We search among 16 crystals of space group Pmm2 that contain carbon for a crystal with a minimum optical phonon frequency of 93.3 cm⁻¹, within 6.0 cm⁻¹. We calculate the minimum optical phonon frequency for one candidate at a time with PET-OMat-S in UPET 0.3.1. Earlier calculations give the following values of bulk modulus for the candidates.

| candidate | bulk modulus (GPa) |
|---|---|
| TaWCN | 362 |
| TaMoCN | 344 |
| ZrSi5Ge2C4 | 130 |
| Si3GeC2 | 136 |
| WMoSiC | 242 |
| NbW3C2N2 | 350 |
| ZrTa3C4 | 247 |
| Si5Ge2PbC4 | 123 |
| HfSi5Ge2C4 | 131 |
| MoGeSnC | 90 |
| VWC2 | 337 |
| Ta3NbC4 | 272 |
| Si3Sn4C | 62 |
| Si5Ge2SnC4 | 130 |
| GeSnPbC | 51 |
| TiTaCN | 244 |

We select candidates using earlier results for crystals of space group Pmm2 that contain carbon, in which a higher bulk modulus mostly accompanies a higher minimum optical phonon frequency.

1. The first candidate is WMoSiC, whose minimum optical phonon frequency comes out at 130.7 cm⁻¹.
2. The result lies above the target, which points to HfSi5Ge2C4 with its lower bulk modulus of 131 GPa. It yields 39.3 cm⁻¹.
3. A higher bulk modulus should raise the result, so we calculate Si3GeC2, with 136 GPa, and find 96.8 cm⁻¹.

This makes it the crystal sought, and the search stops here.